Here there are 13 films with (10-10) faces, and the goal is the one whose surface energy comes to 1.01 J/m², within 0.10 J/m². Each candidate is calculated separately with PET-MAD-S 1.6, using UPET.

Each candidate's mean nearest-neighbour distance is already known from earlier calculations, and the table below lists them:

<table>
<tr><th>candidate</th><th>crystal structure</th><th>film</th><th>mean nearest-neighbour distance (Å)</th></tr>
<tr><td>MoN(10-10)</td><td>NiAs type</td><td>10.0 Å</td><td>2.1284</td></tr>
<tr><td>AuSn(10-10)</td><td>NiAs type</td><td>3.8 Å</td><td>2.7606</td></tr>
<tr><td>Ag(10-10)</td><td>hcp</td><td>14.9 Å</td><td>2.8698</td></tr>
<tr><td>TaMoN2(10-10)</td><td>P-3m1</td><td>5.0 Å</td><td>2.1053</td></tr>
<tr><td>ScAl2GaO6(10-10)</td><td>P-3m1</td><td>10.9 Å</td><td>1.8714</td></tr>
<tr><td>Ba3BiN(10-10)</td><td>P6_3/mmc</td><td>6.7 Å</td><td>2.8536</td></tr>
<tr><td>AlW2N(10-10)</td><td>P6_3/mmc</td><td>7.4 Å</td><td>2.2450</td></tr>
<tr><td>CdAuSn2(10-10)</td><td>P-3m1</td><td>11.7 Å</td><td>2.8114</td></tr>
<tr><td>NbC(10-10)</td><td>P6_3/mmc</td><td>6.4 Å</td><td>2.1123</td></tr>
<tr><td>CuPtSn2(10-10)</td><td>P-3m1</td><td>14.1 Å</td><td>2.6386</td></tr>
<tr><td>Cd3Hg3TeSe2S3(10-10)</td><td>P31m</td><td>19.3 Å</td><td>2.5701</td></tr>
<tr><td>Mg(10-10)</td><td>hcp</td><td>5.5 Å</td><td>3.0993</td></tr>
<tr><td>Ta5NbN6(10-10)</td><td>P-62m</td><td>13.5 Å</td><td>2.0523</td></tr>
</table>

Earlier results for films with (10-10) faces show that a larger mean nearest-neighbour distance mostly goes with a lower surface energy, and we use that to pick the next candidate.

Our first pick is MoN(10-10). It comes out at 1.58 J/m².

The result is too high, so a crystal with a larger mean nearest-neighbour distance comes next: AlW2N(10-10), with a mean nearest-neighbour distance of 2.2450 Å. It gives 3.09 J/m².

The rule of thumb let us down with AlW2N(10-10), whose result moved away from the target. The mean nearest-neighbour distance is only part of the picture, and we continue. We're above the target, so we pick Ag(10-10), whose mean nearest-neighbour distance of 2.8698 Å is larger. That gives 0.95 J/m².

That matches the target of 1.01 J/m², so this is the crystal the search was after.